Here's the question: at which biaxial strain in the (010) plane does the volume per atom of Ti2NiPtSi2 (Pmn2_1) reach 13.59 Å³, to within 0.02 Å³? We answer it with PBEsol calculations in Quantum ESPRESSO 7.5. Here the choice is fixed in advance: a run is possible at -1.5, -0.75, 0, +0.75 and +1.5 % and at no other setting.

Our first run is at 0 %, and it returns 13.70 Å³. With the value too high, and given that stretching a crystal usually gives it more volume, the next setting to try is -0.75 %. It gives 13.59 Å³. Here the result is inside the tolerance, and the search is done after two runs.